### Control of the maximum zone-centre phonon frequency without LO shift of TaInO4 (P2/c) through the strain along [100] under uniaxial stress

This section determines the strain along [100] under uniaxial stress at which TaInO4 (P2/c) has a maximum zone-centre phonon frequency without LO shift of 806.9 cm⁻¹, to within 0.4 cm⁻¹, using PBEsol calculations in VASP. I could run the calculations only at the following settings: -3, -2, -1 and 0 %.

A first run at -3 % resulted in 812.5 cm⁻¹. At the extreme setting used first, the result came out too high. This left settings on one side only, and the following run, at -2 %, gave 809.8 cm⁻¹. The last two runs, joined by a straight line, point to about -0.9 %. I therefore calculated at -1 % and obtained 807.0 cm⁻¹. This falls within the tolerance, and the search was complete.